Target mean nearest-neighbour distance of Ba3SrNb2O9 (P-3m1) and the share of Ba replaced by Ca that yields it

Calculations with AM05 in VASP determine at which share of Ba replaced by Ca the mean nearest-neighbour distance of Ba3SrNb2O9 (P-3m1) comes to 2.157 Å within 0.004 Å. The available settings are limited to 0, 33.3, 66.7 and 100 %.

At 100 %, the first calculation yields 2.092 Å.

Because the first run already sits at the end of the available range and its result is too low, the search continues on the one remaining side with 66.7 %, which yields 2.108 Å.

Since the previous step falls short, we proceed in the same direction to 33.3 %, which yields 2.155 Å.

The result meets the target of 2.157 Å within the tolerance, so the search stops after three runs.